Calculations with PBEsol in VASP 6.6.1 are used to find the share of V replaced by Ta that brings the density of V (bcc) to 8.418 g/cm³, within 0.600 g/cm³. Calculations can be done at 0, 25, 50, 75 and 100 % and at no other setting.

A first calculation at 50 % yields 12.532 g/cm³. Too high as it stands, the result leaves the direction open, so a second run is made at 100 %, giving 16.995 g/cm³. A straight line through the last two runs reaches the target at about 4 %. The nearest setting available is 0 %, which gives 6.525 g/cm³. The last two runs, joined by a straight line, point to about 18 %. At 25 %, the nearest setting available, the result is 9.758 g/cm³. No available setting meets the target. The target of 8.418 g/cm³ falls between the results of the neighbours 0 % and 25 %, neither of which is close enough, and the nearer one is 25 % at 9.758 g/cm³. Linear interpolation places the target at about 15 %.

The following table gives each of these runs in order of execution.

| share replaced (%) | density (g/cm³) |
|---|---|
| 50 | 12.532 |
| 100 | 16.995 |
| 0 | 6.525 |
| 25 | 9.758 |